Among 8 crystals of the WC type that contain silver, we look for a basal-plane product of resistivity and mean free path of 10.59 ×10⁻¹⁶ Ω m². A deviation of up to 0.10 ×10⁻¹⁶ Ω m² is accepted. Candidates are calculated one by one with PBEsol, using the unnamed plane-wave code. From earlier calculations, the Fermi velocity of each candidate is known:

| candidate | mean Fermi velocity (×10⁵ m/s) |
|---|---|
| InAg | 11.629 |
| AgPt | 8.587 |
| LiAg | 9.803 |
| AgPd | 6.797 |
| AgIr | 3.260 |
| GaAg | 11.721 |
| CuAg | 11.012 |
| AgSb | 11.638 |

Earlier results for crystals of the WC type that contain silver show that a higher Fermi velocity mostly goes with a larger basal-plane product of resistivity and mean free path. This guides the choice.

1. We start with LiAg. The result is 8.54 ×10⁻¹⁶ Ω m².
2. Too low. We move to a higher Fermi velocity and pick AgSb, whose Fermi velocity is 11.638 ×10⁵ m/s. This gives 7.98 ×10⁻¹⁶ Ω m².
3. For AgSb, the value moved the wrong way. The Fermi velocity alone does not decide the result. We continue. Since the result is too low, we choose a crystal with a higher Fermi velocity. This is GaAg, at 11.721 ×10⁵ m/s. Its result is 10.54 ×10⁻¹⁶ Ω m².

This is the crystal we wanted. It took three runs.